### Dependence of the band gap of Li8SiGeO8 (Amm2) on strain along [010] under uniaxial stress

For Li8SiGeO8 (Amm2), the strain along [010] under uniaxial stress is sought that gives a band gap of 5.157 eV, with a tolerance of 0.005 eV. All runs use r2SCAN in GPAW. The crystal structures had been relaxed beforehand with PBE. Only the settings -0.5, 0, +0.5 and +1 % are available for the calculations.

Starting at 0 %, the calculation yields 5.123 eV. With the result below the target and only one point available, a probe at +1 % follows and yields 5.058 eV. The last two runs, joined by a straight line, place the target at about -0.52 %. At -0.5 %, the nearest setting available, the result is 5.156 eV. The value is within the tolerance, which ends the search after three runs.